The question for Bi2Se3 (Pnma) is at which pressure its lattice parameter a reaches 11.09 Å, within 0.01 Å. I am answering it with GFN1-xTB calculations in tblite 0.8.0. I have set up calculations at 0, 1.5, 3 and 6 GPa only. Settings between these values are not possible.

At 0 GPa I get 11.16 Å. The value so far was too high. Since pressure usually shortens the lattice parameters, I moved to 1.5 GPa, on the side this points to, and obtained 11.09 Å. This is within the tolerance, so I stopped the search after two runs.